Task: among 10 crystals that contain zinc, identify one whose band gap is 1.06 eV to within 0.10 eV. The band gap is obtained with r2SCAN+rVV10 calculations in VASP, one crystal at a time. Structural relaxation had been carried out beforehand with r2SCAN.

For every candidate the mean atomic mass is known in advance:

```
candidate     structure  mean atomic mass (u)
ZnReN2         P6_3/mmc                 69.90
Mg2ZnO3           P-6m2                 27.00
Mg6ZnO7          I4/mmm                 23.09
ZnCu2PbSe2S2       Fmm2                 77.72
ZnIn4CdSe8           C2                 90.63
MgZn3O4              Cc                 35.56
MgZn7Se2S6         P3m1                 52.02
CdZnS2             Ima2                 60.48
Na6ZnSb2           C2/m                 49.65
MgZnO2           Pmn2_1                 30.42
```

Earlier results for crystals that contain zinc show that those with a higher mean atomic mass mostly have a smaller band gap. This guides the choice.

1. Candidate 1 is CdZnS2, with a band gap of 1.85 eV.
2. Since the value exceeds the target, we choose a higher mean atomic mass: ZnCu2PbSe2S2 (77.72 u), which gives 0.00 eV.
3. Linearly, the target corresponds to a mean atomic mass of about 67.84 u. Among the remaining crystals, ZnReN2, with 69.90 u, is nearest. It gives 0.00 eV.

Conclusion: the search, which took three runs, did not turn up a suitable crystal. By the guiding rule and the values obtained, the mean atomic mass ought to lie between 60.48 u and 69.90 u. No untried candidate is in that range. The result nearest to it came from CdZnS2, at 1.85 eV.